### Biaxial strain in the plane normal to [111] as a control on the energy above the undeformed crystal of CsPbBr3 (cubic perovskite)

The task is to find the biaxial strain in the plane normal to [111] at which the energy above the undeformed crystal of CsPbBr3 (cubic perovskite) reaches 1.1 meV/atom, within 0.1 meV/atom, using LDA calculations in the unnamed code. Runs are possible at -2.5, -2, -1.5, -1 and -0.5 % only, so the answer has to be one of these settings.

The first run, at -1 %, gives 0.4 meV/atom. The value so far is too low. Since the energy rises as the crystal is deformed further, the next setting is -1.5 %, which gives 1.0 meV/atom. With this value inside the tolerance, the search stops after two runs.